## Finding the biaxial strain in the (010) plane that gives WMo (Cmmm) a target strain normal to the plane

The task is to find the biaxial strain in the (010) plane that gives WMo (Cmmm) a strain normal to the plane of 0.742 %, to within 0.200 %. The runs use EAM in LAMMPS. Calculations are available only at the following settings: -2, -1, +1 and +2 %.

The search begins at +2 %, with a result of −1.699 %. The value so far is too low. Since a crystal that is stretched in a plane usually gets thinner across it, the next run moves to +1 %, which gives −0.851 %. From the last two runs, a linear estimate gives about −0.9 %. The closest available setting, −1 %, yields 0.842 %. That falls within the tolerance, which ends the search. It took three runs in total.